I want to find, among 8 films with (100) faces, one with a band gap of 1.471 eV, within 0.040 eV. I compute the candidates one after another with HSE06 in VASP 6.6.1.

The table below lists the mean nearest-neighbour distance of each candidate, taken from earlier calculations.

| candidate | crystal structure | film | mean nearest-neighbour distance (Å) |
|---|---|---|---|
| CdAg2SiTe4(100) | I-42m | 15.7 Å | 2.605 |
| SrZnAsF(100) | P4/nmm | 4.1 Å | 2.416 |
| K2S3(100) | Cmc2_1 | 14.3 Å | 2.502 |
| Ta2ZnO6(100) | P4_2/mnm | 4.7 Å | 1.868 |
| Ga2In3P5(100) | I-4m2 | 4.0 Å | 2.389 |
| TaNO(100) | P2_1/c | 9.8 Å | 1.976 |
| InAlN2(100) | Pna2_1 | 8.6 Å | 1.887 |
| Al2AsP(100) | Pmn2_1 | 7.9 Å | 2.350 |

In earlier results for films with (100) faces, the ones with a larger mean nearest-neighbour distance have mostly shown a smaller band gap. This guides which candidate I try next.

1. I start with SrZnAsF(100). Its band gap comes out as 1.655 eV.
2. Since the result exceeds the target, I choose K2S3(100), with a larger mean nearest-neighbour distance of 2.502 Å. It yields 2.512 eV.
3. With K2S3(100), the value moved away from the target. This shows that the mean nearest-neighbour distance is not the only thing that counts. I continue. With the result above the target, I go to a larger mean nearest-neighbour distance and calculate CdAg2SiTe4(100) (2.605 Å). It gives 1.489 eV.

This crystal is the one I was looking for, so the search ends here.